Choosing the biaxial strain in the (010) plane at which Nb2O5 (Pmm2) attains a required density

We want the biaxial strain in the (010) plane at which Nb2O5 (Pmm2) has a density of 4.946 g/cm³, within 0.010 g/cm³. To find it, runs are made with PET-OMat-S in UPET. A run may be requested at -1.6, -0.8, 0, +0.8 and +1.6 %, but not at any other setting.

A first calculation at 0 % yields 4.835 g/cm³.

The value so far is too low. Since stretching a crystal usually lowers its density, the next setting to try is -0.8 %, which gives 4.888 g/cm³.

From the last two runs, a linear estimate places the target near -1.68 %. The run at -1.6 %, the nearest available, yields 4.943 g/cm³.

That meets the target: at -1.6 % the result is 4.943 g/cm³, found after three runs.